At which number of layers does the minimum direct gap of MoSe2 (R3m) reach 1.34 eV, within 0.01 eV? We answer this with a series of rVV10 calculations in VASP 6.6.1. All structures had previously been relaxed with PBE+D3(BJ), a different method from the one used for the properties. Only the settings 1, 2, 3 and 4 layers were available for the calculations, and any answer must be drawn from them.

The first run, at 1 layer, gives 1.57 eV. With the first run at a limit of the range and its value too high, the search could move in one direction only. It turned next to 3 layers, and the result was 1.42 eV.

The last step went the right way but not far enough, so the next run is at 4 layers, further on. It gives 1.34 eV. This lies within the tolerance, so the search ends here.